The question is which of 16 crystals that contain lithium has a Young's modulus of 92.5 GPa, within 3.0 GPa. It is answered by calculating the Young's modulus of the candidates one by one, with PET-MAD-S 1.6 in UPET.

The table below gives the volume per atom for each candidate, as obtained in earlier calculations.

| candidate | structure | volume per atom (Å³) |
|---|---|---|
| LiGaSe2 | I-42d | 23.4 |
| Li2GeSe3 | Cc | 23.8 |
| Li3Cd3Ag6Sn4 | Cm | 19.4 |
| Sr2LiInSb2 | Pmn2_1 | 30.9 |
| LiYF4 | R-3m | 12.6 |
| Li2ZnAl | F-43m | 14.7 |
| LiNbP2 | R-3m | 17.0 |
| NaLi4F5 | R-3m | 8.8 |
| LiIn2Rh | Heusler | 16.8 |
| BaSrLi2Cl6 | P4/mmm | 22.3 |
| NaLiBrCl | R3m | 21.3 |
| Li2CuTeS3I | Cm | 23.7 |
| Na3LiI4 | R-3m | 31.5 |
| LiScN2F2 | P2_1/c | 11.6 |
| Cs2LiAsBr6 | P4/mmm | 32.4 |
| RbLi2Au3 | P-3m1 | 23.3 |

For crystals that contain lithium, the volume per atom and the Young's modulus have mostly moved in opposite directions in earlier results: a larger volume per atom went with a lower Young's modulus. The next candidate is chosen on this basis.

A value of 53.4 GPa is obtained for Li3Cd3Ag6Sn4, the first candidate.

The result lies below the target. For this reason NaLi4F5 is taken next, as its volume per atom is smaller (8.8 Å³). A value of 108.0 GPa is obtained.

From the last two results, a straight line suggests a volume per atom of about 11.8 Å³. The candidate closest to this is LiScN2F2, with 11.6 Å³, and a value of 87.8 GPa is found.

The search ends without a match. From the results obtained so far and the rule used to guide the search, the wanted crystal is expected to have a volume per atom between 8.8 Å³ and 11.6 Å³, but none of the untried candidates falls in that range. The closest result, 87.8 GPa, was obtained for LiScN2F2.